Using MACE-MPA-0 in MACE, I searched 12 crystals that contain aluminium for a density of 9.04 g/cm³, within 0.20 g/cm³, one calculation at a time.

The table gives the mean atomic mass of each candidate, which I knew beforehand:

| candidate | structure | mean atomic mass (u) |
|---|---|---|
| AlGa2PN2 | Cm | 38 |
| AlIn3SbN3 | R3m | 67 |
| Al4Pt2W3 | C222 | 117 |
| Al3As2P | I-4m2 | 44 |
| AlInP2 | R-3m | 51 |
| NdAlAu | P6_3/mmc | 123 |
| AlB2N3 | P3m1 | 15 |
| Al2GaBiO6 | R3 | 43 |
| Zr2NbAl3N6 | P3m1 | 37 |
| Al2GaSb3 | Imm2 | 81 |
| Y2ScAlO6 | R-3 | 35 |
| YZnAlPd | F-43m | 72 |

To pick the next candidate, I leaned on a pattern seen in earlier results for crystals that contain aluminium: where the mean atomic mass is higher, the density is mostly higher as well.

First up is Zr2NbAl3N6, with a density of 5.93 g/cm³. The value is too low, so the next candidate has a higher mean atomic mass: Al2GaSb3, at 81 u, giving 4.53 g/cm³. With Al2GaSb3, the value went the wrong way despite the rule of thumb. Clearly the mean atomic mass is not the whole story, and the search continues. Since the value is too low, I chose NdAlAu, with a mean atomic mass of 123 u, which is higher. The result is 8.96 g/cm³. With this, the search is over: this crystal is the one I was after.